For MnBiS2Cl (C2/m), the biaxial strain in the (001) plane that gives a volume per atom of 23.4 Å³, within 0.1 Å³, is sought with SevenNet-0 calculations in SevenNet 0.13.0. Only the settings 0, +1, +2 and +3 % are available for runs.

A first calculation at 0 % yields 22.9 Å³. Because stretching a crystal usually gives it more volume, a value that is too low points to +2 %. That setting gives 23.4 Å³. The result lies within tolerance, and the search is complete after two runs.